Among 11 crystals that contain gallium, one with a minimum direct gap of 1.883 eV, within 0.100 eV, is to be found. Candidates are calculated one by one with PBE in SIESTA 5.4.2. The crystal structures used here had been relaxed beforehand with PBEsol.

The table below lists the candidates with their mean atomic mass, which is already known.

| candidate | structure | mean atomic mass (u) |
|---|---|---|
| Ga3InO6 | R-3 | 42 |
| GaCdSbS4 | I-4 | 62 |
| MgAl3GaCdO8 | R3m | 30 |
| AlGaIn2As4 | Cm | 78 |
| AlGaO3 | Pmn2_1 | 29 |
| Sc2GaBN4 | Pm | 28 |
| GaInO3 | P6_3/mmc | 47 |
| Ga5Sb2As3 | Cm | 82 |
| Al2GaInN4 | P3m1 | 37 |
| AlGaB2N4 | P3m1 | 22 |
| Y3GaN4 | P3m1 | 49 |

Earlier calculations on crystals that contain gallium show that the minimum direct gap mostly decreases as the mean atomic mass increases. This rule, which we apply only to crystals that contain gallium, guides the choice. The first candidate is AlGaO3, and its minimum direct gap comes out as 2.534 eV. Too high. We therefore choose Ga3InO6, whose mean atomic mass is higher (42 u), and find 2.158 eV. From a straight line through the last two results we estimate a mean atomic mass of 52 u. The nearest candidate left is Y3GaN4, with 49 u, giving 1.280 eV. Drawing a straight line through the last two points, we expect the target near a mean atomic mass of 44 u. The closest remaining candidate is GaInO3, at 47 u, which yields 1.787 eV. This crystal meets the requirement, and we stop here after four runs.